A screen of crystals of three elements for a given formation energy

The question here is which of the 10 crystals of three elements comes to a formation energy of -1.791 eV/atom, to within 0.100 eV/atom. Calculations are done one candidate at a time, with PBEsol in the unnamed code.

Earlier calculations give the following values of mean nearest-neighbour distance for the candidates:

| candidate | mean nearest-neighbour distance (Å) |
|---|---|
| Tl2PbO3 (Cmcm) | 2.2437 |
| Nb6CN2 (P-31m) | 2.1531 |
| Ni3Ag2Sn2 (Cm) | 2.5071 |
| CaZn3O4 (Cm) | 1.9902 |
| LaNbO4 (C2/c) | 1.9732 |
| AuBi2Sb2 (Aea2) | 2.8775 |
| MgSiSb2 (I-42d) | 2.6373 |
| LuVO4 (I4_1/a) | 1.8188 |
| Sb4Te3Se3 (C2/m) | 2.8833 |
| TaAlCu (Imma) | 2.5900 |

Earlier work on crystals of three elements suggests that their mean nearest-neighbour distances and formation energies mostly rise together, a larger mean nearest-neighbour distance going with a higher formation energy. That guided the selection here.

1. The search begins with Tl2PbO3, whose formation energy comes out at -0.660 eV/atom.
2. The value is above the target, so LuVO4 is chosen for its smaller mean nearest-neighbour distance of 1.8188 Å. Its result is -3.020 eV/atom.
3. On a linear estimate the target corresponds to a mean nearest-neighbour distance of about 2.0401 Å. Among those left, CaZn3O4 lies closest with 1.9902 Å. Its result is -1.776 eV/atom.

That matches -1.791 eV/atom closely enough, so the search stops after three runs.